**Searching among crystals that contain zinc for a given longitudinal speed of sound**

The aim is to identify, among 10 crystals that contain zinc, one with a longitudinal speed of sound of 6.7 km/s within 0.1 km/s, and to this end the candidates are calculated one at a time with PBEsol in Quantum ESPRESSO. The volume per atom of each candidate, known from earlier calculations, is listed in the following table.

\begin{tabular}{lr}
\hline
candidate & volume per atom (Å³) \\
\hline
Zn2CdS3 (P3m1) & 20.9 \\
MgZnO2 (P4/mmm) & 9.5 \\
ScZn2 (I4/mmm) & 16.3 \\
ZnGeO3 (R-3) & 9.9 \\
Zn3CdTe4 (P-43m) & 29.5 \\
HfZnCu2 (Heusler) & 14.1 \\
ZnCd2HgTe4 (P-4m2) & 32.8 \\
Mg2ZnCdO4 (R-3m) & 10.4 \\
ZnCd3Te4 (P-43m) & 32.6 \\
Zn4TeSe2S (Pm) & 22.8 \\
\hline
\end{tabular}

For crystals that contain zinc, earlier results indicate that a larger volume per atom mostly comes with a lower longitudinal speed of sound. This relation is used to direct the search.

For the first candidate, ScZn2, the result is 5.0 km/s. With the value too low, the next choice is MgZnO2, which has a smaller volume per atom of 9.5 Å³ and gives 7.5 km/s. A linear estimate from the two latest results gives a volume per atom of about 11.7 Å³ for the target, and Mg2ZnCdO4, which at 10.4 Å³ comes nearest among the remaining crystals, gives 6.7 km/s. It follows that this is the crystal being looked for, found after three runs.